**Setting biaxial strain in the (0001) plane to reach a chosen volume per atom in HfTaVSe6 (P3m1)**

The volume per atom of HfTaVSe6 (P3m1) is to be brought to 20.9 Å³, within 0.1 Å³, by adjusting the biaxial strain in the (0001) plane. All runs use PBE+D3(BJ) in GPAW. Results can be obtained at -1.5, 0, +1.5 and +3 %. Intermediate or additional settings are not available.

Starting at 0 %, the value obtained is 21.4 Å³. At this stage the result is too high. It is known that stretching a crystal usually gives it more volume. The search therefore moves to -1.5 %, where the value is 20.9 Å³. The value is sufficiently close to the target of 20.9 Å³, and the search is complete after two runs.